Among 13 crystals that contain indium, one with a volume per atom of 20.28 Å³, within 0.70 Å³, is sought. Each candidate gets a separate r2SCAN calculation in VASP 6.6.1. The candidates and their known mean atomic masses:

```
candidate      structure  mean atomic mass (u)
Ga2InAsP2             Cc                    65
Sc3InN4             C2/m                    38
InCuW2O8            C2/c                    56
In2BAsP2            P3m1                    63
Al5InSb6              Pm                    82
ScInS2               R3m                    56
InCu3AgBi          P-6m2                   104
Al4In2Sb3As3          Cm                    77
In2PN             Pmc2_1                    69
In3AgSbAsSe2          Pm                   101
InSn3              I-42d                   118
Ti3In         Cu3Au type                    65
InS            CsCl type                    73
```

Among crystals that contain indium, earlier results link a higher mean atomic mass to a larger volume per atom in most cases. The search uses this. For Al5InSb6, the first candidate, the volume per atom comes out as 30.41 Å³. The value exceeds the target, which points to a lower mean atomic mass. Sc3InN4, with 38 u, gives 11.78 Å³. Below the target. Next is In2PN, whose mean atomic mass is higher at 69 u, giving 20.19 Å³. This crystal fits the target, and no further candidates are needed.